This section identifies a crystal among 11 crystals of two elements whose volume per atom equals 26.2 Å³ within 0.5 Å³. Each candidate is calculated in turn with rev-vdW-DF2 in VASP. For every candidate, the mean atomic mass is already known and appears in the table below.

| candidate | structure | mean atomic mass (u) |
|---|---|---|
| RhTe2 | CdI2 type | 119 |
| PbSe | I4/mmm | 143 |
| LiCl | I4/mmm | 21 |
| Si3C | Pm | 24 |
| ZrZn2 | cubic Laves | 74 |
| SiSn | Pmma | 73 |
| BP | P-6m2 | 21 |
| Sb2Se3 | R-3m | 96 |
| FeSe | Pnma | 67 |
| FeBr3 | R-3 | 74 |
| In2Se3 | R-3m | 93 |

We select candidates using earlier results for crystals of two elements, in which a higher mean atomic mass mostly accompanies a larger volume per atom.

We start with FeSe and obtain a volume per atom of 14.0 Å³. This is too low, so we turn to a crystal with a higher mean atomic mass: PbSe, with a mean atomic mass of 143 u, gives 29.3 Å³. From a straight line through the two most recent results, the target corresponds to a mean atomic mass of about 128 u. The closest remaining crystal is RhTe2 (119 u), with a result of 24.1 Å³. The search does not yield a crystal. By the guiding rule and the computed results, a suitable crystal has a mean atomic mass above 119 u and below 143 u. None of the candidates left untried meets this condition. The nearest value among the results belongs to RhTe2 and amounts to 24.1 Å³.